We looked for the biaxial strain in the (001) plane at which the density of SnO (P4/nmm) comes to 6.52 g/cm³, allowing a tolerance of 0.01 g/cm³. Each run used PBE+D3(BJ) in the unnamed plane-wave code. Calculations are available only at the following settings: -2.25, -1.5, -0.75 and 0 %.

The search begins at 0 %, which gives 6.39 g/cm³. The value so far is too low. Since stretching a crystal usually lowers its density, the next setting to try is −0.75 %, which gives 6.45 g/cm³. From the last two runs, a linear estimate places the target at about −1.62 %. At −1.5 %, the closest available setting, the result is 6.52 g/cm³. This is within the tolerance of the target, so the search stops here after three runs.